This entry records the search for the share of Sn replaced by Zr at which the lattice parameter c of SnO2 (C2/m) reaches 7.0578 Å, within 0.0100 Å. Each run is an r2SCAN calculation performed in the unnamed plane-wave code. Calculations are available only at the following settings: 0, 25, 50, 75 and 100 %.

At 0 %, the initial calculation yields 6.8116 Å. At the extreme setting used first, the value was too low. This leaves only the settings on one side to be tried. The run at 25 % gives 6.9037 Å. The straight line defined by the last two runs meets the target at approximately 67 %. The next run is therefore made at 75 %, the nearest available setting, giving 7.0273 Å. The last step moved the value in the right direction but not far enough, so the next run is made further on, at 100 %. It gives 7.0575 Å. The deviation from the target is within the tolerance, and the search stops here.